Among 11 crystals that contain cobalt, one with a volume per atom of 23.4 Å³, within 0.5 Å³, is to be found. Candidates are calculated one by one with PBE in VASP. The mean atomic mass is already known for every candidate, as listed below.

| candidate | mean atomic mass (u) |
|---|---|
| LiCoPO4 (R-3) | 23.0 |
| TaCo2As12 (C2/c) | 79.9 |
| La5CoPb3 (P6_3/mcm) | 152.8 |
| TiCo2As12 (C2/c) | 71.0 |
| CoAgW2 (Pmmm) | 133.6 |
| GaCoW2 (Heusler) | 124.1 |
| MnFeCoSi (F-43m) | 49.5 |
| MnCo2Ni (Pmma) | 57.9 |
| Dy2Co3Ge5 (C2/c) | 86.5 |
| CoAg (Fdd2) | 83.4 |
| MnCoNi6 (Pmm2) | 58.3 |

Among crystals that contain cobalt, a higher mean atomic mass mostly goes with a larger volume per atom, according to earlier results. This helps us choose the next candidate. The first candidate is MnCo2Ni, and its volume per atom comes out as 11.0 Å³. Too low. We therefore choose CoAgW2, whose mean atomic mass is higher (133.6 u), and find 14.9 Å³. Since the value is too low, we look for a higher mean atomic mass. La5CoPb3, at 152.8 u, gives 32.1 Å³. After three runs, the search ends without finding the crystal. The rule we followed and the values already computed point to a mean atomic mass somewhere between 133.6 u and 152.8 u. None of the remaining candidates lies in that window. Of all the results, that of CoAgW2 came closest, at 14.9 Å³.